A target band gap among crystals that contain nitrogen

Which of 10 crystals that contain nitrogen has a band gap of 4.064 eV, within 0.100 eV? The band gap is calculated with LAK in VASP, one candidate at a time. The crystal structures were relaxed beforehand with r2SCAN. The table lists the known mean atomic mass for each candidate.

```
candidate   structure  mean atomic mass (u)
LaHfNO2    I2_12_12_1                  72.7
HfTaN          Pmn2_1                 124.5
ZrNb2N3          P2/m                  53.2
AlIn2AsN4         I-4                  48.4
ZnSnN2         P2_1/c                  53.0
Zr3MoN4         P-6m2                  53.2
Al3B4N7           R3m                  15.9
Ta2WCN2            Pm                  97.6
TaNbN2           Pmma                  75.5
AlGaIn4N6          Cm                  53.3
```

Earlier results for crystals that contain nitrogen suggest that a higher mean atomic mass usually comes with a smaller band gap. The search uses this. ZnSnN2 comes first. Its band gap is 0.765 eV. Below the target. Al3B4N7 has a lower mean atomic mass, 15.9 u, and gives 4.096 eV. This crystal meets the target of 4.064 eV, and the search ends after two runs.